At what strain along [110] under uniaxial stress does Ti2N (rutile) reach a transverse strain of −0.142 %, within 0.030 %? I addressed this with a series of r2SCAN calculations in the unnamed code. Calculations can be carried out only at the following settings: -1.5, -0.75, +0.75 and +1.5 %.

I began at −1.5 % and obtained 0.297 %.

Given that a crystal that is stretched in one direction usually shrinks across it, and that the value so far was too high, the appropriate next setting was +0.75 %. At this setting I found −0.138 %.

I consider the search complete at +0.75 %, where I obtain −0.138 %. In all, it required two runs.